This section follows a search through 12 lead-doped crystals for a change in volume per atom of 5.0 %, with a tolerance of 0.2 %, where each candidate was calculated in turn with PET-MAD-S 1.6 in UPET 0.3.1. The following table gathers the distance to the site's neighbours of the candidates, taken from earlier calculations.

```
candidate  crystal structure                                                                 defect  mean distance to neighbours (Å)
MgAl3B8               P6/mmm                                             Pb-doped, cell of 48 atoms                            2.666
ZrHfCN                P4/mmm                                             Pb-doped, cell of 32 atoms                            2.474
InAlSb2                  R3m                                             Pb-doped, cell of 28 atoms                            2.965
GaAlN2                  P3m1                                             Pb-doped, cell of 32 atoms                            2.136
Ge2Sb2Te5                 Cm                                             Pb-doped, cell of 36 atoms                            3.183
Li2AlAg                F-43m                                             Pb-doped, cell of 32 atoms                            2.840
AlGaSbP                 P3m1                                             Pb-doped, cell of 36 atoms                            2.761
Bi2SbSe3               P-3m1                                             Pb-doped, cell of 24 atoms                            3.091
Ti4O5                   I4/m                                             Pb-doped, cell of 36 atoms                            2.406
ZrHfTiN3                P3m1                                             Pb-doped, cell of 24 atoms                            2.426
ThGa2                 P6/mmm  Pb-doped, −0.75% biaxial strain in the (0001) plane, cell of 24 atoms                            2.574
Y2Pt2BiSb                R3m                                             Pb-doped, cell of 24 atoms                            2.883
```

Among lead-doped crystals, a larger distance to the site's neighbours has mostly gone along with a smaller change in volume per atom in earlier results, which served as a guide in this search. The search begins with Pb-doped Ge2Sb2Te5, which gives a change in volume per atom of 0.7 %. Being too low, the result leads to Pb-doped Ti4O5, a candidate with a smaller distance to the site's neighbours of 2.406 Å. Its calculation gives 5.5 %. A linear estimate based on the last two results suggests a distance to the site's neighbours of about 2.487 Å. The nearest remaining candidate is Pb-doped ZrHfCN, at 2.474 Å, with a result of 2.3 %. A straight line through the last two results puts the target at a distance to the site's neighbours of about 2.417 Å. Of the candidates left, Pb-doped ZrHfTiN3 comes nearest, at 2.426 Å, and it gives 3.7 %. After four runs, the search closes without finding the crystal. The rule that guided it, applied to the values obtained, calls for a distance to the site's neighbours from 2.406 Å to 2.426 Å, but no remaining candidate has a distance to the site's neighbours in that range. The closest value came from Pb-doped Ti4O5, which gave 5.5 %.